Objective: one of 12 crystals of two elements with a bulk modulus of 224.88 GPa, to within 8.00 GPa. Method: PBEsol+D3(BJ) in SIESTA 5.4.2, one candidate per run. Previously calculated mean nearest-neighbour distances for all candidates are as follows.

```
candidate    structure  mean nearest-neighbour distance (Å)
GaAs          wurtzite                                2.443
SrF2          fluorite                                2.470
MgO          rock salt                                2.101
SiO2            rutile                                1.767
InAs       zinc blende                                2.627
Al2O3             R-3c                                1.857
SiC             P6_3mc                                1.883
InP        zinc blende                                2.538
MgSe       zinc blende                                2.563
CuCl       zinc blende                                2.283
CdTe          wurtzite                                2.783
InAs          wurtzite                                2.626
```

The selection is guided by earlier results for crystals of two elements: in these, the bulk modulus mostly falls as the mean nearest-neighbour distance rises. The search starts with MgO: 166.30 GPa. The last value lies below the target. Moving to a smaller mean nearest-neighbour distance, SiC (1.883 Å) is calculated, and 224.67 GPa is obtained. The crystal therefore matches the target of 224.88 GPa within tolerance, after two runs.